### Picking a crystal by its effective hole mass among crystals that contain aluminium

The task: find, among 14 crystals that contain aluminium, a crystal whose effective hole mass is 0.478 mₑ within 0.030 mₑ. We run LDA in CP2K, one candidate at a time. The crystal structures were relaxed beforehand with r2SCAN, a different method from the one used here. Here is the minimum direct gap of each candidate, as found in earlier calculations.

| candidate | minimum direct gap (eV) |
|---|---|
| AlGa5N6 (R3) | 2.2 |
| ScAl2B5P8 (Cm) | 0.4 |
| AlGaIn2N4 (Pm) | 0.7 |
| YAl4Ga3N8 (Cm) | 2.7 |
| Al3Ga2P5 (R3m) | 1.8 |
| Sc5AlN6 (R32) | 1.6 |
| ScAlIn2N4 (C2/m) | 1.7 |
| Al2Ga2As3P (P-4m2) | 1.1 |
| Ga3AlN4 (Cm) | 2.4 |
| Al5BN6 (P3m1) | 4.4 |
| Al4Ga3InN8 (Cm) | 2.1 |
| Al2BN3 (P3m1) | 4.7 |
| ScZnAlO4 (Imma) | 3.3 |
| Al2Ga2InP5 (Imm2) | 1.3 |

In earlier results for crystals that contain aluminium, the effective hole mass was mostly larger where the minimum direct gap was larger. This tells us which candidate to try next.

The first calculation, for YAl4Ga3N8, gives an effective hole mass of 3.190 mₑ. Too high. We move to a smaller minimum direct gap and take ScAl2B5P8, with 0.4 eV, which gives 0.338 mₑ. From the last two results, a straight line gives a minimum direct gap of about 0.5 eV. Closest among the rest is AlGaIn2N4 at 0.7 eV, which gives 0.300 mₑ. AlGaIn2N4 went the wrong way despite its minimum direct gap. So minimum direct gap alone does not decide it, and the search goes on. Since that is too low, we choose Al2Ga2InP5, with a larger minimum direct gap of 1.3 eV, and obtain 0.262 mₑ. That run for Al2Ga2InP5 moved away from the target. Minimum direct gap does not settle it by itself, and we carry on. Since that is too low, we choose ScAlIn2N4, with a larger minimum direct gap of 1.7 eV, and obtain 0.465 mₑ. The search stops with this crystal, since it is the one we were looking for.